## Finding the biaxial strain in the (001) plane that gives AlGa2As2P (C2) the wanted volume per atom

The question is at which biaxial strain in the (001) plane the volume per atom of AlGa2As2P (C2) reaches 22.717 Å³, within 0.020 Å³. I answer it with GFN1-xTB calculations in tblite 0.8.0. The settings open to me are 0, +0.75, +1.5 and +2.25 %. Nothing in between can be run.

A first calculation at +1.5 % yields 23.049 Å³. The value so far is too high. Since stretching a crystal usually gives it more volume, I moved to +0.75 %, which gave 22.879 Å³. From the last two runs, a linear estimate points to about +0.04 %, so I chose 0 % as the nearest available setting. It gives 22.707 Å³. The result is within tolerance of the target, so no further runs are needed. Total: three runs.